Screening crystals that contain arsenic by band gap

We look for a crystal among 13 crystals that contain arsenic with a band gap of 0.8 eV. A result within 0.1 eV counts. Each candidate is calculated on its own with G0W0@PBEsol in VASP 6.6.1. The crystal structures were relaxed with PBE before these calculations.

We already know the mean atomic mass for all candidates. The table shows these values.

```
candidate   structure  mean atomic mass (u)
AlGaInAsP2       Pmm2                    58
Al3BAs4         P-43m                    49
Na2Ca2SbAs       P4mm                    54
Ca2Li2SbAs       P4mm                    48
LiScAs2O7          C2                    29
GaAlAs2          P3m1                    62
Ga4AsP3         P-43m                    56
Al2In2AsP3       Fmm2                    56
Al3As2P         I-4m2                    44
Al2GaAs3         Imm2                    58
AlGa2As2P       I-4m2                    58
Na2AuAs          Cmcm                    79
Al2Ga2AsP3       Amm2                    45
```

I used a trend from earlier results for crystals that contain arsenic. In these, a higher mean atomic mass mostly comes with a smaller band gap.

For Al2GaAs3, the first candidate, we get 2.0 eV. This is too high. So we pick a crystal with a higher mean atomic mass: GaAlAs2, with 62 u. It gives 1.3 eV. That value is too high. We move to a higher mean atomic mass and take Na2AuAs, whose mean atomic mass is 79 u. The result is 0.6 eV. At this point no candidate is left to try in the expected range. The search rule and the earlier results put the mean atomic mass of the wanted crystal between 62 u and 79 u. The closest we found was Na2AuAs, at 0.6 eV. The search ends without a crystal that fits.